For Sr2HfNbO6 (I4/m), which biaxial strain in the (100) plane brings the volume per atom to 12.85 Å³? We accept a result within 0.02 Å³. Calculations are done with PBEsol, using VASP 6.6.1. Only -2.25, -1.5, -0.75 and 0 % can be used as settings.

We start at 0 %. The result is 13.18 Å³. The value so far is too high. Since stretching a crystal usually gives it more volume, the next setting is −0.75 %. It gives 13.07 Å³. The last two runs define a straight line. It meets the target at roughly −2.25 %. At −2.25 %, the nearest setting, we get 12.85 Å³. That is close enough to 12.85 Å³. We stop here.